We seek the biaxial strain in the (11-20) plane at which the minimum direct gap of NaRhO2 (R-3m) comes to 1.263 eV, within 0.008 eV. Each run is a calculation with PBE in GPAW. The structures used here come from an earlier relaxation with PBEsol. The settings open to calculation are 0, +1, +2 and +3 %.

The search starts at +2 %, where the value is 1.313 eV.

With the value above the target, a probe at 0 % follows. It returns 1.420 eV.

The last two runs define a straight line. It meets the target at roughly +2.9 %, so the next run is at +3 %. The value is 1.268 eV.

The result falls within the tolerance around the target. The search is complete after three runs.